Dependence of the density of VWSi2Ge2 (P4/mmm) on the biaxial strain in the (001) plane

The question here is which biaxial strain in the (001) plane gives VWSi2Ge2 (P4/mmm) a density of 8.92 g/cm³, within 0.03 g/cm³. It is answered by a series of PBEsol calculations in Quantum ESPRESSO. Calculations are available only at the settings -2, -1, 0, +1 and +2 %.

A first calculation at 0 % gives a value of 8.79 g/cm³. At this stage the value was too low. It is known that stretching a crystal usually lowers its density. The search therefore turned to −1 %, and the result was 8.93 g/cm³. That result is within the tolerance, and the search is complete after two runs. Exactly 8.92 g/cm³ would correspond, by interpolation between the runs, to about −0.93 %.